Search over the share of P replaced by As for a target maximum zone-centre vibration frequency of Ca2PI (R-3m)

The question was at which share of P replaced by As Ca2PI (R-3m) would have a maximum zone-centre vibration frequency of 268.7 cm⁻¹, to within 1.0 cm⁻¹. Calculations with PET-OMAD-S in UPET 0.3.1 were used to answer it. Runs were possible only at the settings 0, 33.3, 66.7 and 100 %, so the calculations were limited to these values.

A first run was made at 66.7 %. It gave 261.8 cm⁻¹. The value was below the target. Since one run could not show the direction, a second run was made at 100 %, which gave 220.1 cm⁻¹. The last step had moved the result away from the target, so the search turned to the other side. The run at 33.3 % gave 268.6 cm⁻¹. This was within the tolerance of the target, so the search ended.